The question is which thickness of a film with (001) faces brings the electron affinity of SrS (rock salt) to 1.855 eV, within 0.007 eV. Calculations with r2SCAN in VASP answer it. Runs are possible only at 9, 12, 14.9 and 17.9 Å.

The first run, at 14.9 Å, gives 1.827 eV. The value falls short of the target. One run cannot show which way to go. A second run at 17.9 Å gives 1.854 eV. This meets the target of 1.855 eV within the tolerance. The search stops after two runs.